Al2CdS4 (I-4): finding the pressure that gives the wanted lattice parameter a

Our target is a lattice parameter a of 5.4834 Å for Al2CdS4 (I-4), within 0.0100 Å. We vary the pressure and calculate each setting with MACE-MPA-0 in MACE 0.3.16. We restrict the search to 0, 2, 4 and 6 GPa, since the setup allows runs at these settings only.

We begin with a run at 6 GPa, which gives 5.4143 Å. The last run leaves the value too low. It is known that pressure usually shortens the lattice parameters. Accordingly, the next run takes 4 GPa, giving 5.4827 Å. The result matches 5.4834 Å within the tolerance, and the search stops after two runs.